Target: a minimum direct gap of 1.30 eV, within 0.05 eV. Candidates: 10 crystals that contain indium. Method: PBE+D3(BJ) in GPAW 26.7.0, one candidate at a time. Structure relaxation was done with PBEsol prior to the calculations listed here.

For all candidates, the mean atomic mass is known in advance:

| candidate | mean atomic mass (u) |
|---|---|
| Ga4In2AsP5 (Cm) | 61.53 |
| Al5InN6 (P3m1) | 27.81 |
| GaIn3O6 (Pm) | 51.02 |
| GaInAsP (Pmm2) | 72.61 |
| AlGaInSb3 (Imm2) | 96.13 |
| Ga3InO6 (Cm) | 42.00 |
| AlIn2P3 (Imm2) | 58.26 |
| GaInP2 (R3m) | 61.62 |
| AlIn2Sb2P (I-4m2) | 88.52 |
| GaInO3 (Cm) | 46.51 |

Among crystals that contain indium, a higher mean atomic mass mostly goes with a smaller minimum direct gap. Earlier results show this, and the search uses it.

First candidate: Al5InN6. Result: 1.48 eV. Above the target, so we move to a higher mean atomic mass. Ga3InO6 has 42.00 u and gives 1.99 eV. Ga3InO6 goes the wrong way. The mean atomic mass alone does not decide the result. We continue. Since the result is above the target, GaInP2 is chosen next for its higher mean atomic mass of 61.62 u. Its result is 0.78 eV. A linear estimate from the last two results gives a mean atomic mass of about 53.19 u. The closest remaining candidate is GaIn3O6, at 51.02 u. The result is 1.18 eV. A straight line through the last two results points to a mean atomic mass of about 47.84 u. So GaInO3, with 46.51 u, is next. This gives 1.33 eV. This is the crystal the search looked for.